# Finding the biaxial strain in its plane that gives MoS2 (single layer) a chosen mean nearest-neighbour distance

This section determines the biaxial strain in its plane that brings the mean nearest-neighbour distance of MoS2 (single layer) to 2.4291 Å within 0.0010 Å. The calculations use PET-OMat-S in UPET. We can run the calculation only at 0, +1.2, +2.4 and +3.6 %.

We begin at 0 % and obtain 2.4110 Å. The value so far is too low. Since stretching a crystal usually moves its atoms apart, the next run moves to +1.2 %, which gives 2.4198 Å. A straight line through the last two runs reaches the target at about +2.5 %. The nearest available setting is +2.4 %, and it gives 2.4290 Å. With this value inside the tolerance, the search stops. It takes three runs in all.